The question addressed was which of 15 crystals of space group P4/mmm attains a formation energy of -0.582 eV/atom, within 0.100 eV/atom. The formation energy was calculated successively for single candidates, using MACE-MPA-0 with MACE.

The mean nearest-neighbour distance of each candidate is known from earlier calculations and is listed below.

```
candidate   mean nearest-neighbour distance (Å)
Ba3Ti2SnO9                                 2.18
Mg5ZnS6                                    2.59
Gd4BiSbC4                                  2.58
RuPbSO2                                    2.27
SrCaTa2O6                                  2.18
NbCrN2                                     2.15
Ba3Ti2TaO9                                 2.17
Co2RuMo                                    2.60
HfNbMo2N4                                  2.15
MnFe5Co4                                   2.47
ZrTi2MoN4                                  2.11
LuGa5Co                                    2.60
Sr2TaRuO6                                  2.14
Cd4Te3Se                                   2.93
GaInSb2                                    2.98
```

Among crystals of space group P4/mmm, a larger mean nearest-neighbour distance has mostly been found together with a higher formation energy in earlier results. The choice of the next candidate is guided by this. The first candidate was GaInSb2, for which a formation energy of 0.045 eV/atom was obtained. The value exceeds the target. Accordingly, Cd4Te3Se, whose mean nearest-neighbour distance is smaller at 2.93 Å, was calculated next and yielded -0.343 eV/atom. Since the last result was too high, a candidate with a smaller mean nearest-neighbour distance was taken. For Co2RuMo (2.60 Å), 0.018 eV/atom was obtained. Against expectation, the value for Co2RuMo lies further from the target. Evidently the mean nearest-neighbour distance does not determine the outcome alone. The search was continued. A result above the target was obtained, so MnFe5Co4 was selected, having a smaller mean nearest-neighbour distance of 2.47 Å. The calculation gave -0.015 eV/atom. A result above the target was obtained, so RuPbSO2 was selected, having a smaller mean nearest-neighbour distance of 2.27 Å. The calculation gave -0.593 eV/atom. RuPbSO2 gives -0.593 eV/atom and thereby meets the target. The search was ended after five runs.